Among 10 crystals that contain oxygen, we look for a bulk modulus of 176 GPa within 7 GPa. Candidates are run one after another, with SevenNet-l3i5+D3(BJ) in SevenNet.

For each candidate, the formation energy is known from earlier calculations:

| candidate | formation energy (eV/atom) |
|---|---|
| RbHf2AlSO5 (Pmmm) | -2.5455 |
| ZrHfGe2O8 (I-4) | -2.6362 |
| ZnO (rock salt) | -1.3542 |
| Na2InH4BrO4 (P4/nmm) | -1.3802 |
| MgSn5O6 (Pmm2) | -1.5098 |
| ZnSiO3 (Imm2) | -2.1389 |
| Ca2TaAlO6 (P4/mmm) | -3.0811 |
| Ba2ZrPbO6 (P4/mmm) | -2.5567 |
| NaNbO3 (R3c) | -2.4571 |
| HfO2 (rutile) | -3.5859 |

We use a trend from earlier results for crystals that contain oxygen: where the formation energy is higher, the bulk modulus is mostly lower.

The first candidate is HfO2. Its bulk modulus comes out as 221 GPa. Too high. Next is Ca2TaAlO6, whose formation energy is higher, at -3.0811 eV/atom. The result is 181 GPa. This crystal is the one we were looking for.